Among 12 films with (11-20) faces that contain sulfur, we look for a surface energy of 0.19 J/m², to within 0.03 J/m², running PET-MAD-S 1.6 in UPET for one candidate after another. Earlier calculations give the mean nearest-neighbour distance of each candidate:

```
candidate           crystal structure   film  mean nearest-neighbour distance (Å)
Cd2TeS(11-20)                     R3m  4.4 Å                                2.547
ZnHgS2(11-20)                    P3m1  7.9 Å                                2.338
Mg2ZnS3(11-20)                  P-3m1  9.1 Å                                2.415
Cd3Hg2Se2S3(11-20)                R3m  4.3 Å                                2.493
MgZnHgS3(11-20)                  P3m1  4.0 Å                                2.281
Zn3Hg2SeS4(11-20)                 R3m  5.9 Å                                2.349
Pb3SeS2(11-20)                  P-3m1  4.2 Å                                2.726
NaS(11-20)                   P6_3/mmc  6.7 Å                                2.449
NaBiSeS(11-20)                    R3m  4.1 Å                                2.608
Cd5Te2SeS2(11-20)                 R3m  4.3 Å                                2.551
Hg2SeS(11-20)                    P3m1  8.5 Å                                2.516
Al4P2S3(11-20)                  P-6m2  7.5 Å                                2.258
```

Earlier results for films with (11-20) faces that contain sulfur show that those with a larger mean nearest-neighbour distance mostly have a lower surface energy. This guides the choice. For NaS(11-20), the first candidate, the surface energy is 0.50 J/m². Too high. Turning to a larger mean nearest-neighbour distance, the next candidate is NaBiSeS(11-20) (2.608 Å), which gives 0.29 J/m². Linear estimate: a mean nearest-neighbour distance near 2.684 Å. The closest remaining candidate is Pb3SeS2(11-20) at 2.726 Å, which yields 0.22 J/m². This is the crystal that was looked for. It meets 0.19 J/m², and the search needed three runs.